We want to find, among 15 crystals of two elements, a crystal with a minimum direct gap of 2.493 eV, allowing 0.400 eV either way. The minimum direct gap is calculated one candidate after another with mBJ in VASP 6.6.1. The calculations were done on structures relaxed beforehand with a separate method, PBEsol.

We begin with the mean atomic mass, already known for each candidate and collected in the table.

\begin{tabular}{lrr}
\hline
candidate & structure & mean atomic mass (u) \\
\hline
AlF3 & R-3c & 20.99 \\
MgSe & zinc blende & 51.64 \\
CdS & P6\_3mc & 72.23 \\
TiO2 & Pbcn & 26.62 \\
FeF2 & rutile & 31.28 \\
Cu2O & R-3m & 47.70 \\
ZrO2 & I4\_1/amd & 41.07 \\
AlN & wurtzite & 20.49 \\
ZrO2 & P2\_1/c & 41.07 \\
AlH3 & Pnnm & 7.50 \\
SrSe & rock salt & 83.30 \\
PtS & P4\_2/mmc & 113.57 \\
CdSe & wurtzite & 95.69 \\
OsSe2 & Pnnm & 116.06 \\
CO2 & C2 & 14.67 \\
\hline
\end{tabular}

Earlier results for crystals of two elements show that mean atomic mass and minimum direct gap mostly move in opposite directions, so that a higher mean atomic mass tends to go with a smaller value of minimum direct gap. We use this to guide the choice among the candidates.

Beginning with FeF2, we find 3.329 eV. Since the result is too high, we choose ZrO2 (P2_1/c), whose mean atomic mass of 41.07 u is higher. The calculation gives 4.684 eV. The step to ZrO2 (P2_1/c) went against the rule of thumb and away from the target. The mean atomic mass alone does not settle the matter, so we go on. We are above the target and therefore move to a higher mean atomic mass. For MgSe, at 51.64 u, we find 4.048 eV. From a linear estimate through the last two results, the target should lie at a mean atomic mass near 77.48 u. Of the candidates still open, CdS at 72.23 u is nearest. It gives 2.687 eV. We have therefore found the crystal we were looking for, after four runs in total.